Finding the biaxial strain in the (001) plane that gives SnO2 (rutile) a chosen volume per atom

The aim is to find the biaxial strain in the (001) plane at which SnO2 (rutile) has a volume per atom of 12.121 Å³, to within 0.030 Å³. Each trial setting is calculated with rigid-ion Morse using LAMMPS 22 Jul 2025. Runs are available at -1, 0, +1 and +2 % and at no other settings.

The search opens with a run at 0 %, which gives 11.967 Å³. The value obtained so far is too low. Since stretching a crystal usually gives it more volume, the next run uses +2 %, which gives 12.307 Å³.

At +1 %, the available setting closest to the linear estimate of +0.9 % from the last two runs, the result is 12.134 Å³. The result is close enough to the target of 12.121 Å³, and no further runs are needed.